We wish to determine the pressure that brings the mean nearest-neighbour distance of Ge2As2Te5 (P-3m1) to 2.896 Å, to within 0.002 Å. The calculations are made in VASP 6.6.1 with rev-vdW-DF2. The available settings are limited to 0, 0.5, 1 and 2 GPa, and the answer must be sought among these.

The first run, at 0 GPa, gives 2.916 Å. Our result is too high, and we use what is known to decide the next step. As pressure usually brings the atoms closer together, the appropriate setting is 0.5 GPa. With it we obtain 2.910 Å. If we draw a straight line through the last two runs, it meets the target at roughly 1.67 GPa. We therefore take the nearest available setting, 2 GPa, and obtain 2.891 Å. The target lies between the results at 0.5 GPa and 2 GPa, so we next try 1 GPa, which lies between them. It gives 2.903 Å. The search ends without a setting that meets the tolerance. The target of 2.896 Å lies between the results for 1 GPa and 2 GPa, which are neighbouring settings, but neither result is close enough. The closer of the two is 2 GPa, with 2.891 Å. A straight line between the two results reaches the target at about 1.58 GPa.

To close this part, the runs are shown once more in a single table, in the order in which they were done.

| pressure (GPa) | mean nearest-neighbour distance (Å) |
|---|---|
| 0 | 2.916 |
| 0.5 | 2.910 |
| 2 | 2.891 |
| 1 | 2.903 |